A prescribed density for Al3GaAs3P (R3m) and the biaxial strain in the (0001) plane required to reach it

It is asked at which biaxial strain in the (0001) plane the density of Al3GaAs3P (R3m) reaches 3.682 g/cm³, within 0.010 g/cm³. The question is answered by calculations with PBE in VASP 6.6.1. The settings open to calculation are restricted to -2, -1, 0, +1 and +2 %.

The starting point is -1 %, for which 3.743 g/cm³ is found. Because the current result is too high and stretching a crystal usually lowers its density, the search proceeds to +1 %. The value found there is 3.631 g/cm³. A straight line drawn through the last two points meets the target at about +0.1 %. The next run is carried out at the nearest available setting, 0 %, with the result 3.686 g/cm³. With this result the target of 3.682 g/cm³ is reached within the tolerance, and the search is ended.